# WMo2N3 (P6_3/mmc): adjusting the pressure to match a given volume per atom

Here is a search problem. For WMo2N3 (P6_3/mmc), at which pressure does the volume per atom come to 9.904 Å³ within 0.008 Å³? The runs use MACE-MPA-0 in MACE. For this exercise, a calculation can be done at 0, 2.5, 5 and 7.5 GPa, but not in between or beyond these values.

We start at 0 GPa. The result is 9.957 Å³. So far the result is too high. Here it helps that pressure lowers the volume per atom. Following that, we move to 2.5 GPa, which gives 9.901 Å³. This is within the tolerance, so the search ends here.